### Screening crystals that contain copper for a target density

We search 10 crystals that contain copper for one with a density of 5.4 g/cm³ (to within 0.2 g/cm³), calculating candidates one by one with PBE in GPAW.

The mean atomic mass is already known for each candidate and is listed below.

```
candidate         mean atomic mass (u)
Co7Cu (P4/mmm)                   59.51
Cu3AsS4 (Pmn2_1)                 49.23
NbAlCoCu (P4mm)                  60.59
CuI (Cmcm)                       95.22
Cu2SnPbSe4 (I-4)                 96.11
CuPt (I4_1/amd)                 129.31
Ni5CuBi2 (Amm2)                  96.87
Cu3AuSn4 (P2/m)                 107.81
KCu7O4 (C2/m)                    45.66
AlCuSnAs2 (Pmmm)                 71.82
```

Earlier results for crystals that contain copper show that those with a higher mean atomic mass mostly have a higher density, which guides our choice among them.

Our first calculation, for Ni5CuBi2, yields 11.1 g/cm³.

The value is above the target. The next candidate should have a lower mean atomic mass. Cu3AsS4 has 49.23 u, and it gives 4.3 g/cm³.

Drawing a straight line through the latest two results gives a mean atomic mass of about 56.94 u. We calculate Co7Cu (59.51 u) and obtain 8.9 g/cm³.

After three runs, the search ends without a match. The results so far, together with the rule guiding the search, place the wanted mean atomic mass between 49.23 u and 59.51 u, but none of the untried candidates falls in that range. The closest result was that of Cu3AsS4, at 4.3 g/cm³.